**Locating a desired value of band gap among films that contain potassium**

To find which of 11 films that contain potassium reaches a band gap of 4.825 eV to within 0.300 eV, candidates were calculated in turn using r2SCAN as implemented in the unnamed code.

For each candidate, the mean nearest-neighbour distance had already been calculated. These values are as follows.

```
candidate          crystal structure                    film  mean nearest-neighbour distance (Å)
KHg2(100)                       Imma                   7.6 Å                                3.247
K2SiF6(110)                    Fm-3m                  11.4 Å                                1.930
KNaY2F8(11-20)                     –  8 Å, Na at the surface                                2.225
RbKY2F8(11-20)                     –  8 Å, Rb at the surface                                2.263
KLaHf2O6(100)                  I-42m                   8.5 Å                                2.121
Cs3K2AgSb2(11-20)               R-3m                   9.3 Å                                3.230
KBrO3(11-20)                     R3m                   5.9 Å                                1.872
KHgAs(11-20)                P6_3/mmc                   4.5 Å                                2.749
KLaTiO4(100)                  P4/nmm                   5.7 Å                                2.090
K4ZnP2(11-20)                   R-3m                  11.2 Å                                2.766
KCSN(010)                       Pbcm                  13.1 Å                                1.714
```

Among films that contain potassium, a larger mean nearest-neighbour distance has in earlier results mostly gone with a smaller band gap, which served as a guide in choosing the next candidate. For K4ZnP2(11-20), the first crystal calculated, the band gap is 0.904 eV. Too low a value calls for a smaller mean nearest-neighbour distance, so KLaTiO4(100), with 2.090 Å, follows and gives 2.763 eV. The value being too low, the search turns to KCSN(010), which has a smaller mean nearest-neighbour distance (1.714 Å). Its calculated value is 4.637 eV. Its result meets the target of 4.825 eV within the tolerance, which identifies it as the crystal sought.